The question taken up next concerns BN (zinc blende): which strain along [001] under uniaxial stress gives it a band gap of 4.089 eV, to within 0.030 eV? It is settled by calculations with PBEsol in Elk. Geometries were taken from an earlier relaxation with HSE06. Calculations are available at 0, +1.2, +2.4 and +3.6 % and at no other settings.

Starting at +1.2 % gives a value of 4.170 eV.

With only one value, and that one above the target, the direction of the next step is not yet known. A run at +3.6 % is therefore added, giving 3.912 eV.

Fitting a straight line to the last two runs gives an estimate of about +2.0 % for the target. With +2.4 % as the nearest available setting, the result is 4.039 eV.

Both +1.2 % and +2.4 %, adjacent in the list of settings, give results on opposite sides of the target of 4.089 eV, and neither is close enough. The nearer is +2.4 %, with 4.039 eV. Interpolating linearly between them gives about +1.9 %.